For Ti2N2O (Cmc2_1), we want the thickness of a film with (110) faces that gives a mean nearest-neighbour distance of 1.843 Å within 0.001 Å. Calculations with SevenNet-0 in SevenNet 0.13.0 settle this. Keep in mind that runs can be done only at 5.1, 10.3, 15.4 and 20.5 Å.

Our first run is at 15.4 Å. It yields 1.850 Å. We are above the target and cannot yet tell which way to move, so we run at 10.3 Å. The result is 1.843 Å. This is within the tolerance, so the search ends here.